The pressure is sought at which the band gap of Li2CN2 (I4/mmm) reaches 3.85 eV, within 0.01 eV. This is answered by calculations with PW91 in VASP 6.6.1. Calculations can be carried out at 0, 3, 6 and 9 GPa, and at no other settings.

The search is started at 9 GPa. The result is 3.96 eV.

Too high a value was returned by the first run. That run had been made at an extreme setting. For this reason the remaining candidates all lie on one side, and 3 GPa is taken next. The result is 3.85 eV.

The tolerance is met, so no further runs are needed.